The target is an elastic constant C13 of 29.7 GPa, within 1.0 GPa, and the candidates are 8 crystals of space group P3m1. Calculations with PBE+D3 in SIESTA are run for one candidate after another.

Previous calculations have determined the volume per atom of each candidate. These values are collected in the table below.

| candidate | volume per atom (Å³) |
|---|---|
| Zn3CdO4 | 13.237 |
| Cd2HgTe3 | 35.599 |
| Zn2TeSe | 26.418 |
| Ca2AsCl | 29.764 |
| ZnCdSeS | 23.590 |
| AlGaSbP | 25.035 |
| AlGaSbAs | 26.585 |
| Zn3CdSe4 | 24.605 |

Earlier results for crystals of space group P3m1 show that those with a larger volume per atom mostly have a lower elastic constant C13. The next candidate is chosen with this in mind.

The first crystal to be calculated is Zn3CdSe4, and the result is 42.4 GPa. Because the value is too high, the search turns to AlGaSbAs, which has a larger volume per atom (26.585 Å³). The calculation gives 25.3 GPa. From the last two points, a straight line predicts a volume per atom of roughly 26.076 Å³. The nearest remaining crystal is Zn2TeSe, with 26.418 Å³. It yields 29.9 GPa. With this result inside the tolerance, the crystal is identified, and the workflow stops after three runs.